The search covered 15 crystals of space group P2/m, and the aim was a Young's modulus of 329.3 GPa, within 10.0 GPa. The Young's modulus was obtained for each candidate in turn with PET-OMAD-S in UPET.

The volume per atom of each candidate was known from earlier calculations and is listed in the following table.

<table>
<tr><th>candidate</th><th>volume per atom (Å³)</th></tr>
<tr><td>HfPd2PtGe2</td><td>15.873</td></tr>
<tr><td>Zn3Ga3Pt4</td><td>15.991</td></tr>
<tr><td>In4Cu3Au</td><td>19.271</td></tr>
<tr><td>Hf5Nb3N8</td><td>11.088</td></tr>
<tr><td>Si5Pb</td><td>22.571</td></tr>
<tr><td>Al6Cu2Ir</td><td>16.215</td></tr>
<tr><td>SnPbPCl</td><td>26.102</td></tr>
<tr><td>BaNaSi4</td><td>23.300</td></tr>
<tr><td>Sc5InN6</td><td>11.374</td></tr>
<tr><td>Al2CuAu</td><td>14.774</td></tr>
<tr><td>Al5Cd</td><td>17.229</td></tr>
<tr><td>NbWMo2</td><td>15.905</td></tr>
<tr><td>NbMo3</td><td>15.801</td></tr>
<tr><td>Ag3PdSn4</td><td>21.722</td></tr>
<tr><td>ScAl2GaN4</td><td>9.313</td></tr>
</table>

In choosing among the candidates, use was made of earlier results for crystals of space group P2/m: those with a larger volume per atom had mostly shown a lower Young's modulus.

A first calculation, for Zn3Ga3Pt4, gave a Young's modulus of 116.5 GPa. Too low a value led to ScAl2GaN4, whose volume per atom of 9.313 Å³ was smaller. The calculation gave 371.8 GPa. A linear estimate from the last two results placed the target near a volume per atom of 10.425 Å³. The closest remaining candidate was Hf5Nb3N8, with 11.088 Å³, which gave 369.5 GPa. This was too high, so a crystal with a larger volume per atom was taken next: Sc5InN6, whose volume per atom was 11.374 Å³. It gave 331.3 GPa. With this, the crystal in question had been found, and the search concluded.